Of 10 crystals of four elements, one is sought whose density comes to 7.450 g/cm³, within 0.200 g/cm³. Each candidate is calculated in turn with PBEsol in VASP 6.6.1.

Known values of the mean atomic mass for all candidates:

```
candidate     structure  mean atomic mass (u)
Na2SbPN4            I-4                 31.84
SrHfRu6Si4       P6/mmm                 82.07
AlGa3Bi3As         Pmm2                117.25
Mg3Zn4Cd2Se9         Cm                 70.56
Zn4CdTe2Se3         R3m                 86.60
KLaC2O6          Pmn2_1                 29.80
RbAu3PI            P3m1                139.04
ZnGe2SnN4            Cm                 48.17
Ta2Cr2CN3          C2/m                 64.99
ZrTi2VSi4          Pmm2                 43.78
```

For crystals of four elements, earlier results link a higher mean atomic mass to a higher density in most cases. The choice of the next candidate follows this trend.

The first candidate is Mg3Zn4Cd2Se9, with a density of 4.721 g/cm³.

The result is too low. A crystal with a higher mean atomic mass follows, AlGa3Bi3As at 117.25 u, and gives 6.645 g/cm³.

By a linear estimate, the target lies at a mean atomic mass of about 136.79 u. The next candidate is RbAu3PI, nearest at 139.04 u, with a result of 7.452 g/cm³.

Its result meets the target of 7.450 g/cm³ within the tolerance, and the search among the crystals ends.